## A crystal with a chosen maximum atomic spin moment among crystals that contain cobalt

The task is to find which of 9 crystals that contain cobalt has a maximum atomic spin moment of 2.96 μB, to within 0.04 μB. We work through the candidates one by one. The calculations use r2SCAN in the unnamed code. The crystal structures were relaxed with LDA before these calculations. The following table gives the density of states near the Fermi level of every candidate, taken from earlier calculations.

| candidate | structure | DOS within 0.2 eV of the Fermi level (states/eV per atom) |
|---|---|---|
| CoNiC2 | P4/mmm | 0.49 |
| Fe3CoB2 | Fmm2 | 0.57 |
| FeCo2Pt | C2/m | 0.82 |
| Co5NiPd2 | P3m1 | 0.78 |
| Fe2Co3Ni3 | P-4m2 | 0.59 |
| CoNi2O3 | Immm | 0.29 |
| Mn2FeCo | Pmmm | 0.49 |
| CoNiPt2Si2 | R-3m | 0.32 |
| FeCo5Pd2 | P3m1 | 0.84 |

Earlier results for crystals that contain cobalt show a trend. Those with a higher density of states near the Fermi level mostly have a larger maximum atomic spin moment. I used this to choose the next candidate.

Our first candidate is Mn2FeCo, with a calculated maximum atomic spin moment of 2.83 μB. The result is below the target. The next candidate should have a higher density of states near the Fermi level. We choose Fe3CoB2, at 0.57 states/eV per atom. It gives 2.34 μB. For Fe3CoB2, the result went the wrong way. The rule of thumb does not hold here. The density of states near the Fermi level alone does not decide the result. The search goes on. Since the result is too low, we look for a higher density of states near the Fermi level. Co5NiPd2 has 0.78 states/eV per atom. Its result is 2.02 μB. The result for Co5NiPd2 moved away from the target. This goes against the rule of thumb. So density of states near the Fermi level is not all that counts. We continue the search. Since the result is too low, we look for a higher density of states near the Fermi level. FeCo5Pd2 has 0.84 states/eV per atom. Its result is 2.93 μB. That matches the target of 2.96 μB within the tolerance. The search ends with this crystal.